# Pressure required for a specified band gap in Hf3Si3N8 (C2)

This memo records a search for the pressure at which Hf3Si3N8 (C2) has a band gap of 2.20 eV, within 0.01 eV, using r2SCAN in GPAW 26.7.0. Only the settings 0, 5, 10 and 20 GPa can be run.

The search starts at 0 GPa, which gives 2.23 eV.

The extreme setting used first gave a value above the target, so the search continues on one side only, with 5 GPa. The result is 2.16 eV. The results for the adjacent settings 0 GPa and 5 GPa enclose 2.20 eV, yet each lies outside the tolerance. The closest result belongs to 0 GPa and amounts to 2.23 eV. Joining the two results by a straight line gives an estimate of about 2.1 GPa for the target.